## Reaching a set basal-plane product of resistivity and mean free path in ScAs (rock salt) by adjusting the biaxial strain in the (001) plane

Which biaxial strain in the (001) plane brings the basal-plane product of resistivity and mean free path of ScAs (rock salt) to 35.01 ×10⁻¹⁶ Ω m², give or take 0.40 ×10⁻¹⁶ Ω m²? The answer comes from PBEsol calculations in Quantum ESPRESSO. At present, the runs are limited to -2.4, -1.2, +1.2 and +2.4 %.

The search opens with a run at -2.4 %, which gives 33.17 ×10⁻¹⁶ Ω m².

A first run at the edge of the range gave a value that was too low. Because settings remain on one side only, +1.2 % is tried next. It gives 39.76 ×10⁻¹⁶ Ω m².

Following a straight line through the last two points, the target should be reached near -1.4 %. At -1.2 %, the closest available setting, the result is 35.00 ×10⁻¹⁶ Ω m².

That result is close enough to 35.01 ×10⁻¹⁶ Ω m², and the search stops after three runs.